Using GPAW with PBEsol+D3(BJ), we search for the biaxial strain in the (001) plane at which the minimum direct gap of MgO (rock salt) equals 5.028 eV, allowing 0.020 eV. Runs can be performed at -1.6, -0.8, 0, +0.8 and +1.6 %, but not at any intermediate setting.

The first calculation, at 0 %, yields 4.885 eV. The result falls short of the target, and with one point the direction is unclear. At -0.8 % we obtain 4.985 eV. Going further in the same direction, to -1.6 %, yields 5.085 eV. We close the search with -0.8 % as the best setting, at 4.985 eV, though it is outside the tolerance. The target of 5.028 eV lies between the results for the neighbours -1.6 % and -0.8 %, and a straight line between them meets it at about -1.14 %.